The task is to find, among 12 crystals of space group P1, one with a band gap of 1.32 eV within 0.10 eV. Candidates are calculated one after another using PBE in Quantum ESPRESSO 7.5.

For each candidate the volume per atom is known from earlier work, and the values are shown below.

| candidate | volume per atom (Å³) |
|---|---|
| Na4MgZnSi2O8 | 13.07 |
| BaSrLi2B6S12 | 22.54 |
| HfSi2GeN4O2 | 13.98 |
| Mg3ZnSi4N8 | 10.78 |
| Ti3GeAs4O2 | 23.46 |
| Cd5Hg3Te6SeS | 34.37 |
| LiAuS2 | 20.31 |
| Al7SbAs3P3 | 23.13 |
| Na2BiSbO4 | 16.21 |
| Al2In4As5P | 26.81 |
| MgZn3Si4N8 | 10.63 |
| TaNb2VO10 | 13.81 |

Among crystals of space group P1, a larger volume per atom has mostly gone with a smaller band gap in earlier results. This helps us decide which candidate to try.

For Al2In4As5P, the first candidate, the calculated band gap is 0.33 eV. Since the value is too low, we try BaSrLi2B6S12, whose volume per atom is smaller at 22.54 Å³. The result is 2.81 eV. From a straight line through the two most recent results, we need a volume per atom of about 25.11 Å³. Ti3GeAs4O2, with 23.46 Å³, is the closest of the remaining candidates and gives 0.00 eV. The value lies below the target, and the next choice is therefore Al7SbAs3P3, with a smaller volume per atom of 23.13 Å³. Its result is 1.38 eV. This is the crystal we were looking for, so the search stops here.